In this example, the question is at which biaxial strain in the (010) plane the density of Si3Ge2SnC2 (Pm) reaches 4.732 g/cm³, within 0.007 g/cm³. To answer it, we run calculations with SevenNet-0 in SevenNet. Keep in mind that runs can only be done at the following settings: -1.6, -0.8, 0, +0.8 and +1.6 %.

As a first run, we take 0 %. This gives 4.662 g/cm³.

So far the value is too low. Since stretching a crystal usually lowers its density, the next setting should lie on the side this points to, so we try -0.8 %. It gives 4.698 g/cm³.

From the last two runs, a linear estimate puts the target at roughly -1.56 %. We take -1.6 %, the nearest available setting, and obtain 4.733 g/cm³.

That is within the tolerance of the target, so the search is finished.